Which of 9 cadmium-doped crystals reaches a maximum gap near the Fermi level of 2.36 eV, within 0.08 eV? We answer this with PBEsol in VASP 6.6.1, calculating one candidate at a time. The following table lists the distance to the site's neighbours for each candidate, taken from earlier calculations.

| candidate | crystal structure | defect | mean distance to neighbours (Å) |
|---|---|---|---|
| AlN | wurtzite | Cd-doped, cell of 36 atoms | 2.1642 |
| ScGa2InO6 | P-3m1 | Cd-doped, cell of 30 atoms | 2.1367 |
| Al3GaAs2P2 | Cm | Cd-doped, cell of 32 atoms | 2.5336 |
| KNiF3 | cubic perovskite | Cd-doped, cell of 30 atoms | 2.1952 |
| ScInN2 | P3m1 | Cd-doped, −1% biaxial strain in the (0001) plane, cell of 36 atoms | 2.2353 |
| Al2InAsP2 | Imm2 | Cd-doped, cell of 30 atoms | 2.5733 |
| Al2Ga3InN6 | P-4m2 | Cd-doped, cell of 48 atoms | 2.1900 |
| AlGaInN3 | Imm2 | Cd-doped, cell of 30 atoms | 2.1969 |
| ZnSiO3 | R32 | Cd-doped, cell of 40 atoms | 2.0981 |

For cadmium-doped crystals, earlier results link a larger distance to the site's neighbours to a smaller maximum gap near the Fermi level in most cases, and the choice of the next candidate follows this trend.

The search begins with Cd-doped Al2Ga3InN6, which gives 1.27 eV. To raise the value, the next candidate is Cd-doped ScGa2InO6, with a smaller distance to the site's neighbours of 2.1367 Å. It gives 1.82 eV. That is too low, so the next candidate has a smaller distance to the site's neighbours: Cd-doped ZnSiO3, at 2.0981 Å. It gives 2.88 eV. The search ends without a match. The results so far and the rule that guides the search indicate that the wanted crystal should have a distance to the site's neighbours between 2.0981 Å and 2.1367 Å, but no untried candidate falls in that range. The closest result is that of Cd-doped ZnSiO3, at 2.88 eV.